For CuSbSe2 (Pnma), the biaxial strain in the (001) plane was sought at which the minimum direct gap equalled 1.56 eV to within 0.02 eV. The runs used GLLB-SC in GPAW. These calculations started from structures that had already been relaxed with r2SCAN. The workflow allowed runs at -1.5, 0, +1.5 and +3 % and at no other settings.

The first run, at 0 %, gave 1.47 eV. As the value fell short of the target and one run could not show the direction, a second run was made at +3 %. It returned 1.23 eV.

A straight line through the last two runs reached the target at about -1.1 %. The nearest setting available was -1.5 %, which gave 1.55 eV. With the result within the tolerance around the target of 1.56 eV, the search was complete after three runs.